For ZrPtS4 (P2/m), the strain along [010] under uniaxial stress is varied until the volume per atom is 19.820 Å³ within 0.010 Å³. Each run is a PBE+D3(BJ) calculation in VASP. Runs are possible only at -2, -1, 0, +1 and +2 %.

At 0 % the result is 19.682 Å³. Current result too low, and stretching a crystal usually gives it more volume, so the search moves to +1 %. Result: 19.759 Å³. The last two runs give a linear estimate of about +1.8 %. Nearest available: +2 %, with 19.820 Å³. Target reached within the tolerance after three runs, so no further runs are needed.